**Matching a target lattice parameter a across crystals of space group P3m1 that contain boron**

For 13 crystals of space group P3m1 that contain boron, SevenNet-l3i5 calculations in SevenNet determine the lattice parameter a one crystal at a time until one matches 2.992 Å within 0.030 Å.

The mean atomic mass is available in advance for every candidate and appears in the table below.

```
candidate,mean atomic mass (u)
AlBBiAs,80.42
CrW3B8,57.50
GaBSbAs,69.30
LiBTe2,68.24
ScAl3B2N6,19.30
AlBSbAs,58.62
GaB2AsN2,32.38
AlB2As3,45.56
GaB2SbP2,45.84
LiBSe2,43.92
LiBS2,20.47
ScGaBN3,27.92
GaB2As3,52.68
```

Earlier results for crystals of space group P3m1 that contain boron show that those with a higher mean atomic mass mostly have a larger lattice parameter a. This guides the choice among the candidates.

The first candidate is GaB2As3, with a lattice parameter a of 3.506 Å.

That is too high, so the next candidate has a lower mean atomic mass: LiBS2, at 20.47 u. It gives 3.316 Å.

Too high, so we choose ScAl3B2N6, whose mean atomic mass is lower at 19.30 u. Its result is 3.020 Å.

This crystal meets the target, and the search ends.